# Tuning the volume per atom of HfSe2 (CdI2 type) by biaxial strain in the (0001) plane

This section finds, by LDA calculations in Quantum ESPRESSO, the biaxial strain in the (0001) plane at which the volume per atom of HfSe2 (CdI2 type) comes within 0.060 Å³ of 22.658 Å³. Calculations are available only at -3, -2, -1 and 0 %.

An initial calculation at 0 % gives 23.406 Å³.

The result is too high. The next setting, -2 %, was taken on the side indicated by the fact that stretching a crystal usually gives it more volume. It gave 22.662 Å³. This satisfies the tolerance for the target value 22.658 Å³, and the search ends after two runs.